# Matching a required minimum direct gap among crystals that contain zinc

Here the task is to find, among 12 crystals that contain zinc, a crystal with a minimum direct gap of 1.029 eV, within 0.050 eV. The minimum direct gap is calculated in Quantum ESPRESSO 7.5 with PBE+D3(BJ), candidate by candidate. The geometries come from an earlier relaxation with PBE.

The mean atomic mass of each candidate is already known and is listed below.

```
candidate   structure  mean atomic mass (u)
KZn4PO3         P-6m2                  42.2
Zn2CdTe3         P3m1                 104.3
Zn3CdSeS3        Amm2                  60.5
CdZnS2            R3m                  60.5
Zn3HgSe2S2       Pmm2                  77.3
ZnCdTe2           R3m                 108.2
Zn2CdS3          P3m1                  56.6
K4ZnP2           R-3m                  40.5
MgZn3O4          P3m1                  35.6
ZnCdSeS          P3m1                  72.2
Mg5Zn3O8          R3m                  27.9
MgZnO2           P3m1                  30.4
```

The choice of candidates rests on earlier results for crystals that contain zinc: in these, a higher mean atomic mass usually comes with a smaller minimum direct gap. For Mg5Zn3O8, the first candidate, the calculated minimum direct gap is 1.875 eV. Since the value is too high, Zn3HgSe2S2 is chosen next for its higher mean atomic mass of 77.3 u. It yields 0.556 eV. This is too low, so a crystal with a lower mean atomic mass comes next: Zn2CdS3, with a mean atomic mass of 56.6 u. It gives 1.398 eV. Too high a result calls for a higher mean atomic mass. The choice falls on ZnCdSeS, whose mean atomic mass is 72.2 u, and it gives 0.566 eV. To raise the value, a crystal with a lower mean atomic mass is needed. Zn3CdSeS3, with 60.5 u, gives 0.998 eV. It is thus the crystal that was looked for.